### Finding the strain along [010] under uniaxial stress that gives AlGaAsP (Pm) a target band gap

We want to find the strain along [010] under uniaxial stress at which AlGaAsP (Pm) has a band gap of 1.400 eV, to within 0.020 eV, using HSE06@PBE in GPAW 26.7.0. Before these calculations, all structures were relaxed with PBEsol. The settings open to us are -4.5, -3, -1.5 and 0 %, and no runs are possible in between.

A first run at 0 % comes out at 1.877 eV. The first run used the setting at the very end of the range, and its result came out too high. That leaves only the settings on one side of it, so the next run used −1.5 %, which gave 1.734 eV.

A linear estimate based on the last two runs suggests about −5.0 %, so the next run is at −4.5 %, which comes out at 1.404 eV. With 1.404 eV at −4.5 %, the target of 1.400 eV is met, and the search ends after three runs.

Below, each run mentioned in the text appears once, in the same order as it was made.

\begin{tabular}{lr}
\hline
strain (\%) & band gap (eV) \\
\hline
0 & 1.877 \\
-1.5 & 1.734 \\
-4.5 & 1.404 \\
\hline
\end{tabular}